Which of 13 crystals that contain copper has a maximum zone-centre phonon frequency without LO shift of 195.27 cm⁻¹, within 20.00 cm⁻¹? We calculated the maximum zone-centre phonon frequency without LO shift one candidate at a time with PET-MAD-S 1.6 in UPET. For each candidate the mean nearest-neighbour distance is already known from earlier calculations:

```
candidate	mean nearest-neighbour distance (Å)
CuPt3 (Pmmm)	2.7077
Ga2CuGeN4 (P-6m2)	1.9045
ZnCu2PbS4 (Ama2)	2.3364
LaCuPCl (R3m)	2.3082
Cu3SeC (Amm2)	2.1084
AlTlCu2SeS3 (P1)	2.3376
Ti4Cu3Ag (Amm2)	2.6118
Cu2HgSiSe4 (I-4)	2.3866
CuAgCl2 (R-3m)	2.5965
LaCu2Si2 (I4/mmm)	2.5695
Cu5Mo (P6_322)	2.5578
In2CuAu (P-3m1)	2.6710
GaCuW2O8 (P2)	1.8776
```

In earlier results for crystals that contain copper, the maximum zone-centre phonon frequency without LO shift was mostly lower where the mean nearest-neighbour distance was larger. The search uses this as a guide.

We started with LaCu2Si2, which gives 367.10 cm⁻¹. Too high, so a larger mean nearest-neighbour distance was needed next. CuPt3, with a mean nearest-neighbour distance of 2.7077 Å, yields 197.15 cm⁻¹. With this the target of 195.27 cm⁻¹ is met within the tolerance, and this crystal is the answer.